### Finding the biaxial strain in the (110) plane that gives NiRuSi4 (P4/mmm) a target volume per atom

We look for the biaxial strain in the (110) plane at which NiRuSi4 (P4/mmm) has a volume per atom of 14.55 Å³, within 0.02 Å³, and run PBE calculations in VASP to find it. The data set contains runs at -1.5, 0, +1.5 and +3 % only.

Starting at 0 %, the calculation gives 14.26 Å³. The current value is too low, and stretching a crystal usually gives it more volume. The search therefore continues with +3 %, where it finds 14.56 Å³. This value falls within the tolerance of the target, so the search ends here after two runs.